# WSi2 (P6_222): share of Si replaced by Sn required for a target lattice parameter c

The task is to find the share of Si replaced by Sn that brings the lattice parameter c of WSi2 (P6_222) to 6.7243 Å, within 0.0060 Å, with r2SCAN calculations in the unnamed plane-wave code. Runs could be performed at 0, 2.78, 5.56 and 16.67 % and at no other settings.

A first calculation at 0 % gives 6.6088 Å. The first run, at the extreme end of the available settings, gives a value below the target, so only the settings on one side remain. The next is 5.56 %, which gives 6.6604 Å. A straight line through the last two runs reaches the target at about 12.4 %. The nearest available setting, 16.67 %, gives 6.7281 Å. The result meets the target of 6.7243 Å within the tolerance, so the search stops here.